This search looked for a crystal among 14 crystals of space group P4/mmm that contain sulfur whose volume per atom was 23.07 Å³ to within 0.40 Å³. Each candidate was calculated separately with PBEsol in Quantum ESPRESSO. Values of mean atomic mass, available in advance for all candidates, are listed here.

\begin{tabular}{lr}
\hline
candidate & mean atomic mass (u) \\
\hline
CaHfSO2 & 57 \\
Y2SeS & 72 \\
Pb4SeS3 & 125 \\
Sc2SN & 34 \\
YPbS2 & 90 \\
CdPbS2 & 96 \\
Cd2SeS & 84 \\
La2SeS & 97 \\
CaSnSO2 & 45 \\
Hg2SeS & 128 \\
Ca2SO & 32 \\
Sc2SeS & 50 \\
HfPbSO2 & 90 \\
BaTiSO2 & 50 \\
\hline
\end{tabular}

For crystals of space group P4/mmm that contain sulfur, earlier results indicated that volume per atom mostly rose with mean atomic mass, with a higher mean atomic mass giving a larger volume per atom. Candidates were chosen accordingly.

Starting with Ca2SO, the result was 18.42 Å³. To bring the value up toward the target, Y2SeS was taken next for its higher mean atomic mass of 72 u. The result was 21.68 Å³. The result was below the target, so the next candidate had a higher mean atomic mass. This was Cd2SeS (84 u), which gave 21.10 Å³. With Cd2SeS, the value went the wrong way despite the rule of thumb, so mean atomic mass was not the only factor. The search was continued. Since the last result fell short of the target, La2SeS was tried next, as its mean atomic mass of 97 u was higher. It gave 25.90 Å³. Since the last result exceeded the target, YPbS2 was tried next, as its mean atomic mass of 90 u was lower. It gave 23.04 Å³. This crystal was within the tolerance of the target, and the search ended after five runs.